We search for the biaxial strain in the (001) plane that brings the mean nearest-neighbour distance of GaIn3Sb2As2 (Fmm2) to 2.5847 Å ± 0.0010 Å. All runs use LDA in CP2K 2026.2. The available settings are -1.5, -0.75, 0, +0.75 and +1.5 %. No other settings can be run.

A first calculation at 0 % yields 2.5777 Å. The value so far is too low. Since stretching a crystal usually moves its atoms apart, the next setting is +0.75 %. It gives 2.5843 Å. The target is met within the tolerance, and the search is complete.